For CsPbF3 (cubic perovskite), which strain along [001] under uniaxial stress brings the transverse strain to 0.121 %, within 0.030 %? We calculate it with PBEsol, using GPAW. The available runs are at -1.5, -0.75, +0.75 and +1.5 % only.

Run one, at +1.5 %: −0.262 %.

We are too low at the moment. We know that a crystal that is stretched in one direction usually shrinks across it. That points to −0.75 %, which gives 0.140 %.

That lands within the tolerance around the target 0.121 %, and we stop.